The question is at which share of Hf replaced by Ti the lattice parameter a of HfSe2 (CdI2 type) reaches 3.571 Å, within 0.010 Å. Calculations with r2SCAN+D3(BJ) in GPAW are used to answer it. Only the settings 0, 25, 50, 75 and 100 % were available for the calculations.

At 100 %, the result was 3.531 Å.

Because the first run was made at the extreme setting and its result was too low, the search can proceed in one direction only. The run at 50 % followed and gave 3.653 Å.

The last two results, joined by a straight line, indicate roughly 84 %. At 75 %, the closest setting, the result was 3.594 Å.

No available setting gives a result within the tolerance. The two settings on either side of the target of 3.571 Å are 75 % and 100 %, and the closer of them is 75 %, which gave 3.594 Å. Linear interpolation between their results indicates a setting of about 84 %.